This search asks at which pressure the volume per atom of MgGeBiP (R3m) reaches 26.44 Å³, within 0.20 Å³. PET-MAD-S 1.6 calculations in UPET answer it. The data set contains runs at 0, 2, 4 and 8 GPa only.

Starting at 8 GPa, the calculation gives 22.64 Å³. The current value is too low, and pressure lowers the volume per atom. The search therefore continues with 2 GPa, where it finds 25.11 Å³. A straight line through the two latest runs hits the target at roughly −1.2 GPa. At 0 GPa, the nearest available setting, the result is 26.52 Å³. The result is close enough to the target, and no further run is needed.

The table below gives each run in the sequence in which it took place.

```
pressure (GPa)  volume per atom (Å³)
8                              22.64
2                              25.11
0                              26.52
```